**The biaxial strain in the (001) plane at which Cu2AgPd3Sn2 (Pm) reaches a given mean nearest-neighbour distance**

At what biaxial strain in the (001) plane does the mean nearest-neighbour distance of Cu2AgPd3Sn2 (Pm) come to 2.744 Å, within 0.001 Å? This is answered by calculations with MACE-MPA-0, carried out in MACE. The data set contains runs for -0.8, 0, +0.8 and +1.6 %, and for no other settings.

At 0 %, the first calculation gives 2.748 Å. The result lies above the target. To learn which way to go, a second run is made at +0.8 %, giving 2.743 Å.

That lies close enough to the target of 2.744 Å, so no further runs are needed. For exactly 2.744 Å, interpolation between the runs gives a setting of about +0.640 %.